For Ti7IrSi8 (Pm), the biaxial strain in the (001) plane that gives an in-plane stress of −1.1 GPa, within 0.2 GPa, is sought here with MACE-MPA-0 in MACE. Calculations can be carried out only at the following settings: -1, -0.5, +0.5 and +1 %.

Starting at +1 %, the result is 2.1 GPa. Physically, more stretching needs more tensile stress. The value so far being too high, the next run uses −0.5 % and produces −1.1 GPa. Here the result falls within the tolerance, which concludes the search.